Suppose we need the mean nearest-neighbour distance of Sb2TeSe2 (R-3m) to be 2.8768 Å, within 0.0010 Å. We find the pressure that achieves this by calculating with MACE-MPA-0+D3(BJ) in MACE at one setting after another. The calculations can only be run at the following settings: 0, 0.5, 1 and 2 GPa.

Our first calculation is at 0 GPa. The result is 2.8834 Å. The result so far is too high. Since pressure usually brings the atoms closer together, the next setting should lie on the side that corrects this, so we ran 1 GPa, which gave 2.8706 Å. A linear estimate from the last two runs puts the target at roughly 0.52 GPa. The nearest setting available is 0.5 GPa, and the run there yields 2.8769 Å. That is close enough to the target of 2.8768 Å, and no further runs were needed. In total the search took three runs.

The table below lists every run described above, in the order in which it was made.

| pressure (GPa) | mean nearest-neighbour distance (Å) |
|---|---|
| 0 | 2.8834 |
| 1 | 2.8706 |
| 0.5 | 2.8769 |